Which of 10 crystals that contain nitrogen has a band gap of 1.8 eV, within 0.1 eV? We calculate the band gap for one candidate at a time, with r2SCAN in the unnamed plane-wave code.

Known mean nearest-neighbour distance of the candidates, from earlier calculations:

```
candidate   structure  mean nearest-neighbour distance (Å)
ZrMo3CN3         Amm2                               2.1345
TaNbCN            R3m                               2.1866
YSc2Ga2N5        Imm2                               2.1774
TiNb3C2N2       P-6m2                               2.1814
ScAlN2             Cm                               2.0818
B2PN            P-4m2                               1.7377
Sc2Ga3InN6         Cm                               2.0242
Ti3NbN4          Pmmm                               2.1162
Sc3Al5N8           Pm                               1.9244
ZrTiN          Pmn2_1                               2.1430
```

The choice is guided by earlier results for crystals that contain nitrogen: there, a larger mean nearest-neighbour distance mostly means a smaller band gap. The first calculation, for Sc3Al5N8, gives 3.8 eV. Too high. We move to a larger mean nearest-neighbour distance and take ZrTiN (2.1430 Å), which gives 0.0 eV. A linear estimate from the last two results places the target near a mean nearest-neighbour distance of 2.0395 Å. The closest remaining candidate is Sc2Ga3InN6, at 2.0242 Å, which gives 1.7 eV. That matches the target of 1.8 eV, so this crystal is the one sought. The search ends after three runs.